Goal: find the thickness of a film with (101) faces at which the density of states near the Fermi level of FeNi (P4/mmm) equals 0.772 states/eV per atom to within 0.020 states/eV per atom. Method: PBE calculations in SIESTA. The available settings are 4.1, 8.2, 12.4 and 16.5 Å. Values between them cannot be run.

At 4.1 Å, the first run gives 1.142 states/eV per atom. The result of the first run, made at the edge of the range of settings, was above the target. This leaves settings on one side only. Of these, 12.4 Å is run next, with the result 0.804 states/eV per atom. The result moved toward the target but did not reach it. So we go further, to 16.5 Å, and get 0.762 states/eV per atom. No further runs are needed, because this value is within the tolerance. In total, the search took three runs.